The task is to find the strain along [0001] under uniaxial stress at which Ti2CoNiO6 (R3) has a density of 4.82 g/cm³. A deviation of 0.01 g/cm³ is allowed. Each run uses rigid-ion Morse in LAMMPS. Settings in between cannot be run. The allowed settings are 0, +1.2, +2.4 and +3.6 %.

At 0 %, the first run gives 4.90 g/cm³.

The last result was too high. The next step follows from the fact that stretching a crystal usually lowers its density. We therefore try +2.4 %. The run gives 4.82 g/cm³.

The tolerance is met. The search took two runs in total.